Minimum direct gap of BeSe (zinc blende) as a function of pressure

This part of the data set records a search for the pressure that brings the minimum direct gap of BeSe (zinc blende) to 4.977 eV, to within 0.030 eV, using calculations with PW91 in Elk 10.4.9. The geometries come from an earlier relaxation with PBEsol and were kept as they were for the present calculations. Runs can be carried out at 0, 3, 6 and 12 GPa and at no other settings.

At 0 GPa, the starting point, the calculation yields 4.369 eV. The search began at one end of the settings, where the result turned out too low. Only one direction was left open after that, and the following run, at 3 GPa, gave 4.634 eV. According to a linear estimate based on the last two runs, the target is reached at about 6.9 GPa. The nearest available setting is 6 GPa, where the result is 4.875 eV. Moving in the same direction as before, since the previous step fell short, the next run at 12 GPa yields 4.989 eV. With this the search was complete, since the result is within the tolerance.